Goal: a minimum direct gap of 1.1 eV for SiGe (Ama2), within 0.1 eV, set by thickness of a hydrogen-capped film with (010) faces. All runs are PBE calculations in CP2K. The calculations used structures previously relaxed with PBEsol. Calculations can be set up at 5.5, 11.1, 16.6 and 22.2 Å and at no other settings.

The search begins at 16.6 Å, with a result of 0.8 eV. This is too low, and one run does not show which direction raises it. A second run at 11.1 Å gives 1.1 eV. With this result inside the tolerance, the search ends. It took two runs.